## Biaxial strain in the (001) plane required for a given volume per atom of Sr3ZrHf2O9 (P4/mmm)

Calculations with PET-MAD-S 1.6 in UPET 0.3.1 are used to find the biaxial strain in the (001) plane that brings the volume per atom of Sr3ZrHf2O9 (P4/mmm) to 13.4 Å³ within 0.1 Å³. Only the following settings can be evaluated: -3, -1.5, 0, +1.5 and +3 %.

An initial run is made at 0 % and gives 14.0 Å³.
The value so far is too high. Since stretching a crystal usually gives it more volume, the next run uses −1.5 %, which gives 13.7 Å³.
Using a linear estimate from the last two runs, the target lies at about −3.0 %. The nearest available setting, −3 %, gives 13.4 Å³.
This meets the tolerance, and the search is complete after three runs.